The search concerned 8 crystals that contain platinum. A maximum atomic spin moment of 1.588 μB, with a tolerance of 0.090 μB, was to be found, and the candidates were calculated one at a time at the vdW-DF level with SIESTA 5.4.2. The geometries used were obtained from a preceding relaxation with PBEsol.

Values of density of states near the Fermi level from earlier calculations are collected below for all candidates.

| candidate | structure | DOS within 0.2 eV of the Fermi level (states/eV per atom) |
|---|---|---|
| MnFePt6 | P4/mmm | 0.8 |
| MnFeNi3Pt3 | Pmm2 | 0.7 |
| CoNi2Cu4Pt | P4/mmm | 1.2 |
| Fe2PdPt | Pmmm | 0.6 |
| Fe4CoNi2Pt | P4/mmm | 0.9 |
| CoNi2PtMo4 | P4/mmm | 0.8 |
| FeCoNiPt | Pmmm | 0.7 |
| CoNi2PtRu4 | P4/mmm | 1.4 |

The selection is guided by earlier results for crystals that contain platinum, in which a higher density of states near the Fermi level mostly went with a smaller maximum atomic spin moment. The search was started with MnFeNi3Pt3. Its maximum atomic spin moment was found to be 3.491 μB. Since the last result was too high, a candidate with a higher density of states near the Fermi level was taken. For CoNi2Cu4Pt (1.2 states/eV per atom), 1.608 μB was obtained. The target of 1.588 μB is met by CoNi2Cu4Pt, with 1.608 μB. The search required two runs.